The question here is which of 11 single layers has an electron affinity of 0.912 eV, within 0.060 eV. The electron affinity is calculated with rSCAN in GPAW 26.7.0, one candidate at a time. Before these calculations, all structures were relaxed with rev-vdW-DF2.

Earlier calculations give the band gap for every candidate, as listed in the following table.

| candidate | band gap (eV) |
|---|---|
| MoTe2 | 1.165 |
| WTe2 | 1.225 |
| PbI2 | 2.936 |
| GeS | 1.981 |
| BN | 5.234 |
| WMoTe4 | 1.188 |
| BP | 1.063 |
| WSe2 | 1.729 |
| Ge6Sn2Se5S3 | 1.263 |
| Ge2PBr | 1.425 |
| GeC | 2.313 |

For single layers, a larger band gap mostly goes with a smaller electron affinity, as earlier results show. We use this to choose among the candidates. Starting with MoTe2, we obtain 3.897 eV. Since the result is too high, we move to BN, whose band gap of 5.234 eV is larger. Its result is 0.887 eV. This is the crystal we wanted, and the search ended after two runs.